# Zn3AsP (Cmme): which pressure gave the volume per atom we were after

The question was at which pressure the volume per atom of Zn3AsP (Cmme) would reach 18.12 Å³, within 0.10 Å³, and we answered it with r2SCAN calculations in VASP 6.6.1. Only the settings 0, 4, 8 and 16 GPa are admissible for the calculations.

The first run, at 0 GPa, gave 19.01 Å³. At this point the value was too high. We knew that pressure lowers the volume per atom, so we moved to 8 GPa, which gave 17.42 Å³.

We drew a straight line through the last two points, which hit the target near 4.5 GPa. We ran at 4 GPa, the closest setting we had, and got 18.11 Å³. That fell inside the tolerance, and we were done after three runs.